**Log: density of MgCd2Te2S (Imm2) as a function of biaxial strain in the (100) plane**

Question for this entry: at which biaxial strain in the (100) plane does the density of MgCd2Te2S (Imm2) come to 4.64 g/cm³ (within 0.01 g/cm³)? I answer it with PBE runs in Quantum ESPRESSO. The settings open to me are 0, +1, +2 and +3 %, and nothing else.

Starting at 0 %, I get 4.68 g/cm³.

So far the result is too high. I know that stretching a crystal usually lowers its density, so the next setting to try was +2 %. It gave 4.58 g/cm³.

The linear estimate from the last two runs is about +0.8 %. I used +1 %, the closest setting, and got 4.63 g/cm³.

This is within tolerance, so the search ends after three runs.